### Target minimum optical phonon frequency among crystals of space group R3m

Target: a minimum optical phonon frequency of 25.29 cm⁻¹, within 6.00 cm⁻¹, among 15 crystals of space group R3m. Each candidate is calculated in turn with PET-MAD-S 1.6 in UPET. Earlier calculations give the volume per atom of each candidate, listed below.

| candidate | volume per atom (Å³) |
|---|---|
| AgInTe2 | 34.1 |
| Al6GaAs7 | 22.9 |
| NbVSiC | 12.8 |
| Si4GeSn3 | 25.6 |
| InSiP | 23.7 |
| TiAlWC | 13.4 |
| TiWSiC | 12.9 |
| ZrSi4GeN8 | 9.5 |
| GePb3C4 | 17.2 |
| Al2SbP | 24.8 |
| TiNb4C2N3 | 10.9 |
| CaScGaN2 | 14.1 |
| GaInSbP | 27.4 |
| Si4SnC5 | 11.5 |
| Si3Ge7 | 22.0 |

Among crystals of space group R3m, a larger volume per atom has mostly gone with a lower minimum optical phonon frequency in earlier results. The search uses this as a guide. TiWSiC comes first and gives 175.93 cm⁻¹. Too high, so we move to a larger volume per atom: AgInTe2, with 34.1 Å³, gives 26.94 cm⁻¹. This crystal satisfies the target within tolerance and is the one sought.